To see where the uniaxial stress of Ta2O5 (Pbam) comes to 0.32 GPa within 0.04 GPa, I varied the strain along [100] under uniaxial stress and calculated each case with r2SCAN in VASP. I can't choose the setting freely. The runs can be done at -2, -1, +1 and +2 % and at no other values.

Starting at −2 %, I got a value of −0.15 GPa. The last result was too low, and since more stretching needs more tensile stress, −1 % was the sensible next setting. That run gave −0.13 GPa. The last step went the right way but not far enough, so I went on to +2 %. It gave 0.43 GPa. A linear estimate from the two latest runs gives about +1.4 %. The nearest available setting is +1 %, and there the result was 0.25 GPa. I could not find a setting within the tolerance. The target, 0.32 GPa, lies between what I got for +1 % and for +2 %, which are next to each other in the list. +1 % is closer, with 0.25 GPa, and linear interpolation suggests the target would be reached near +1.4 %.